The aim here is to find the biaxial strain in the (001) plane at which the band gap of TiSiN2O (Cc) comes to 2.42 eV, within 0.01 eV. Each step is an RPBE calculation run in VASP 6.6.1. We take the structures as relaxed with PBEsol, a separate method from the one behind the tabulated values. Since calculations could be done at -1.2, 0, +1.2 and +2.4 % only, the question must be answered among these values.

We begin at -1.2 % and obtain 2.64 eV. The first run used a setting at the end of the available range, and its result was too high. Only settings on one side therefore remain, and the next to try is +1.2 %, which gives 2.50 eV. A straight line through the last two runs reaches the target at about +2.6 %. The nearest available setting is +2.4 %, which gives 2.42 eV. This is within the tolerance, so the search ends here.